Finding the strain along [001] under uniaxial stress that gives BaLiAgGeSe4 (I-4) the wanted minimum direct gap

The goal is a minimum direct gap of 0.630 eV for BaLiAgGeSe4 (I-4), with a tolerance of 0.004 eV, and the setting we vary is the strain along [001] under uniaxial stress. Each run is a PBEsol calculation in the unnamed code. The set of possible runs is limited to 0, +1, +2 and +3 %.

So first we try 0 %. That gives 0.605 eV. So the opening run was at the edge of the range, and it gave too low a value. There is no room to go further out, which means every remaining candidate is on one side. We take +1 % next and get 0.630 eV. That is within the tolerance, so the search ends here, after two runs.